**Searching among crystals of four elements for a target formation energy**

The search covers 11 crystals of four elements, looking for a formation energy of −2.5003 eV/atom within 0.1000 eV/atom. I calculated the formation energy for one candidate at a time, with r2SCAN in VASP.

The table below lists the mean nearest-neighbour distance for each candidate, as known from earlier calculations.

```
candidate	structure	mean nearest-neighbour distance (Å)
Ba2Au2CS	P-6m2	2.71
Ba2GaOsO6	Fm-3m	2.16
CaZnIN	R3m	2.51
Cd4HgTe3Se2	Imm2	2.76
GaInSbP	Pmc2_1	2.49
K2GaInS4	I-4	2.53
Mg4SiSnO8	P3m1	1.86
Mg7Te5SeS	Cm	2.65
SrLaNb2O6	I-42m	2.16
HfTi2MoO8	C2/m	1.98
BaHfSn2O7	Imma	2.10
```

A helpful pattern from earlier work on crystals of four elements is that those with a larger mean nearest-neighbour distance mostly have a higher formation energy. We can use that to decide which candidate to try. Starting with CaZnIN, the calculated formation energy is −0.7346 eV/atom. This is more than the target, which points toward a smaller mean nearest-neighbour distance. HfTi2MoO8, with 1.98 Å, gives −3.1375 eV/atom. The last two results, joined by a straight line, reach the target at a mean nearest-neighbour distance near 2.12 Å. BaHfSn2O7 is the nearest remaining candidate, at 2.10 Å, and comes out at −2.5665 eV/atom. That is close enough to −2.5003 eV/atom, so the search stops with this crystal.